The question was at which strain along [1-100] under uniaxial stress the transverse strain of MgSiO3 (R32) would reach -0.3 %, within 0.1 %, and we answered it with PBE calculations in VASP. Only the settings -2.4, -1.2, +1.2 and +2.4 % are admissible for the calculations.

We started at +2.4 % and got -0.6 %. Since a crystal that is stretched in one direction usually shrinks across it, and our value was too low, we went to -1.2 % next. It came out at 0.3 %. From the last two runs, a linear estimate gave about +1.2 %. We could not run exactly there, so we took +1.2 % and got -0.3 %. This result was close enough to the target of -0.3 %, and the search ended after three runs.